## Finding a wanted density of states near the Fermi level among crystals of space group P4/mmm

Which of 11 crystals of space group P4/mmm has a density of states near the Fermi level of 1.56 states/eV per atom, within 0.04 states/eV per atom? Each candidate is calculated in turn. The calculations use PBE in CP2K 2026.2. The table below shows the mean nearest-neighbour distance for each candidate. These values come from earlier calculations.

```
candidate,mean nearest-neighbour distance (Å)
Sc2PBr,2.91
TiNbCN,2.18
AlCuPt2,2.67
NiRuSi4,2.38
ZrTa,2.92
MnAl,2.64
ZrTaGe2,2.68
Ga2Co,2.51
Re3W,2.70
CrMoC2,2.12
ZrAlCN,2.23
```

Earlier results for crystals of space group P4/mmm show a trend. Those with a larger mean nearest-neighbour distance mostly have a higher density of states near the Fermi level. This guides the choice. The rule applies only to crystals of space group P4/mmm. The search starts with CrMoC2. The result is 0.42 states/eV per atom. That is too low. The next candidate has a larger mean nearest-neighbour distance. It is Sc2PBr, with a mean nearest-neighbour distance of 2.91 Å. It gives 1.20 states/eV per atom. The result is below the target. So a crystal with a larger mean nearest-neighbour distance comes next: ZrTa, at 2.92 Å. It yields 1.56 states/eV per atom. This is the crystal sought. The search is complete.